The goal is to find, among 13 films that contain tungsten, one with a surface energy of 3.42 J/m² ± 0.09 J/m². Each candidate is calculated with PET-MAD-S 1.6 in UPET 0.3.1.

The table lists the mean nearest-neighbour distance of each candidate, taken from earlier calculations.

```
candidate       crystal structure    film  mean nearest-neighbour distance (Å)
WP(11-20)                 WC type   9.6 Å                                2.410
NbW2CN2(11-20)              P-6m2   8.7 Å                                2.117
TaWSi(010)                   Ima2  12.0 Å                                2.523
IrWO4(010)                   Cmmm   6.8 Å                                1.958
NbW2Si6(100)                 C2/m   8.0 Å                                2.537
WMoN2(11-20)                 P3m1   4.4 Å                                1.961
TaWSi2Ge2(010)               Amm2   7.0 Å                                2.597
NbW2(100)                  I4/mmm   6.4 Å                                2.627
TiW2(100)                    Fmmm   6.3 Å                                2.612
ZnWO4(001)                   P2/c   7.4 Å                                1.829
W2MoSi5Ge(010)                 Cm   6.8 Å                                2.547
WO3(100)                   P4/ncc   5.3 Å                                1.753
RuWO4(100)                   Cmmm  10.2 Å                                1.908
```

In earlier results for films that contain tungsten, the surface energy is mostly higher where the mean nearest-neighbour distance is larger. The search relies on this within these crystals. We start with WP(11-20). Its surface energy comes out as 2.40 J/m². Too low. The next candidate, NbW2(100), has a larger mean nearest-neighbour distance of 2.627 Å and gives 3.52 J/m². A linear estimate from the last two results points to a mean nearest-neighbour distance near 2.608 Å. The closest remaining candidate is TiW2(100), at 2.612 Å, with a result of 3.43 J/m². It is the crystal that was looked for, found after three runs.